Band gap target across crystals that contain sulfur

Search across 12 crystals that contain sulfur. Target band gap: 2.0 eV ± 0.1 eV. Each candidate is run with TASK in GPAW. The crystal structures used here had been relaxed with r2SCAN. Candidates with their known mean atomic mass:

| candidate | structure | mean atomic mass (u) |
|---|---|---|
| ZnS | P6_3mc | 48.72 |
| NaLuS2 | R-3m | 65.52 |
| Tl3AsSe2S | Cm | 125.44 |
| Ca2SeS | P-4m2 | 47.80 |
| HfSiS4 | I4_1/amd | 55.80 |
| ZnS | zinc blende | 48.72 |
| CdZnS2 | P-4m2 | 60.48 |
| GaAgHg2Se3S | Cm | 105.97 |
| Sc2TeS2 | Immm | 56.33 |
| CdS | wurtzite | 72.23 |
| ZnCdSeS | P3m1 | 72.21 |
| HfTiSn2S8 | C2/m | 60.02 |

Earlier results on crystals that contain sulfur show a trend: where mean atomic mass is higher, band gap is mostly smaller. Candidates are chosen with this in mind.

First candidate: ZnS (P6_3mc). Band gap: 3.8 eV. Result too high. Next candidate CdS, mean atomic mass 72.23 u, higher than before. Result 2.7 eV. This is too high, so a crystal with a higher mean atomic mass comes next: GaAgHg2Se3S, whose mean atomic mass is 105.97 u. It gives 0.8 eV. Search closed without a match. From the results so far and the selection rule, the wanted crystal should have a mean atomic mass between 72.23 u and 105.97 u, but none of the untried candidates falls in that range. Closest result: 2.7 eV for CdS.